**Searching bismuth-doped crystals for a chosen change in volume per atom**

We search 11 bismuth-doped crystals for a change in volume per atom of 4.99 %, within 0.20 %. Candidates are calculated one by one with PBEsol in VASP 6.6.1.

We already know the distances to the site's neighbours from earlier calculations. They are:

```
candidate	crystal structure	defect	mean distance to neighbours (Å)
SnPb4Te5	R-3m	Bi-doped, cell of 30 atoms	3.169
OsO2	P4_2/mnm	Bi-doped, cell of 24 atoms	2.217
SiGe2Sn	P3m1	Bi-doped, cell of 36 atoms	2.712
Si6SnC	R3m	Bi-doped, cell of 32 atoms	2.553
Pb3TeSe2	P-3m1	Bi-doped, −1.5% biaxial strain in the (0001) plane, cell of 24 atoms	3.156
InGaZnO4	R3m	Bi-doped, cell of 28 atoms	2.243
K2PdCl4	P4/mmm	Bi-doped, cell of 28 atoms	2.659
RbSn2P3O12	R-3	Bi-doped, cell of 36 atoms	2.240
Si3GeSn	Cm	Bi-doped, cell of 30 atoms	2.687
ZnTe	zinc blende	Bi-doped, cell of 32 atoms	2.636
Si3Ge3Sn2	P3m1	Bi-doped, cell of 32 atoms	2.684
```

In bismuth-doped crystals, a larger distance to the site's neighbours tends to come with a smaller change in volume per atom. Earlier results show this, and it steers the next pick.

Starting with Bi-doped ZnTe, we obtain 0.29 %.

This lies below the target. We move to a smaller distance to the site's neighbours and pick Bi-doped OsO2 (2.217 Å). It gives 5.07 %.

This is the crystal we looked for.